Among 9 crystals of the CsCl type, a crystal with a density of states near the Fermi level of 0.436 states/eV per atom within 0.050 states/eV per atom is sought. The density of states near the Fermi level is obtained for one candidate after another from PBEsol+SOC calculations in VASP. The calculations were performed on structures that had been relaxed beforehand with r2SCAN. Known values of the mean atomic mass for the candidates are as follows.

| candidate | mean atomic mass (u) |
|---|---|
| AlNi | 42.84 |
| NbMo | 94.43 |
| NbPt | 143.99 |
| InAg | 111.34 |
| NiSn | 88.70 |
| NiPt | 126.89 |
| VPt | 123.01 |
| TiPt | 121.47 |
| TaPt | 188.01 |

The selection relies on a trend seen in earlier results for crystals of the CsCl type: those with a higher mean atomic mass mostly have a higher density of states near the Fermi level. A first calculation, for NiPt, gives 1.697 states/eV per atom. To lower the result, the next crystal has a lower mean atomic mass: AlNi, at 42.84 u. Its calculation gives 0.412 states/eV per atom. The crystal sought has thus been found after two runs.